Finding the right strain along [001] under uniaxial stress for a target density of CaSe2 (I4/mmm)

At what strain along [001] under uniaxial stress is the density of CaSe2 (I4/mmm) equal to 4.084 g/cm³, within 0.006 g/cm³? We settle this with PET-MAD-S 1.6+D3(BJ) calculations in UPET 0.3.1. Only the settings 0, +1, +2 and +3 % can actually be computed here.

A first run at 0 % comes out at 4.206 g/cm³. We are too high at the moment. Recall that stretching a crystal usually lowers its density. Following that, we try +2 % next, which gives 4.129 g/cm³. The last two runs, joined by a straight line, point to roughly +3.2 %. We take +3 %, the nearest option, which gives 4.088 g/cm³. That is within the tolerance, so the search ends here after three runs.